The aim is to determine the thickness of a film with (10-10) faces for which AlSb (wurtzite) attains an ionisation energy of 4.64 eV, within a tolerance of 0.02 eV. The calculations are carried out in SIESTA 5.4.2 with AM05. Relaxation of the crystal structures had been carried out beforehand with PBEsol. Calculations are available only at the following settings: 3.8, 7.5, 11.3 and 15 Å.

At 7.5 Å, the initial calculation yields 4.74 eV.

The value is too high, and one run alone does not indicate how the setting should change. A second calculation at 3.8 Å yields 5.04 eV.

The last step moved the value away from the target, so the next run is made on the other side, at 11.3 Å. It gives 4.67 eV.

The direction of the last step was correct, but its size was too small. Continuing in the same direction, the run at 15 Å gives 4.63 eV.

This lies within the tolerance around the target of 4.64 eV, and the search ends after four runs.